## The product of resistivity and mean free path of Cu (fcc) as a function of strain along [111] under uniaxial stress

The question for Cu (fcc) is at which strain along [111] under uniaxial stress its product of resistivity and mean free path reaches 6.52 ×10⁻¹⁶ Ω m², within 0.01 ×10⁻¹⁶ Ω m². We answer it with PBEsol calculations in the unnamed plane-wave code. It is worth keeping in mind that the runs are limited to a fixed set of settings, namely 0, +1, +2 and +3 %.

We start at +1 % and obtain 6.54 ×10⁻¹⁶ Ω m². That is too high, and a single run does not show which way to move, so a second run follows at +3 %. It gives 6.61 ×10⁻¹⁶ Ω m². The linear estimate from the last two runs is about +0.4 %. The nearest available setting is 0 %, and there the value is 6.52 ×10⁻¹⁶ Ω m². The result therefore meets the target of 6.52 ×10⁻¹⁶ Ω m² within the tolerance, and we end the search.